**MoN (P6_3/mmc): which biaxial strain in the (0001) plane gave the density we were after**

We used VASP with PBE to work out which biaxial strain in the (0001) plane gave MoN (P6_3/mmc) a density of 9.056 g/cm³, allowing 0.040 g/cm³ either way. Only the settings -3, -1.5, 0, +1.5 and +3 % are admissible for the calculations.

Our first try was at +1.5 %, which came out at 8.840 g/cm³. At this point the value was too low. We knew that stretching a crystal usually lowers its density, so we moved to -1.5 %, which gave 9.232 g/cm³. A straight line through the last two runs reached the target at about -0.2 %. The nearest setting available was 0 %, and it gave 9.033 g/cm³. That landed within the tolerance, which ended the search.

For reference, this is every run we made, listed in the order we made them.

```
strain (%)	density (g/cm³)
1.5	8.840
-1.5	9.232
0	9.033
```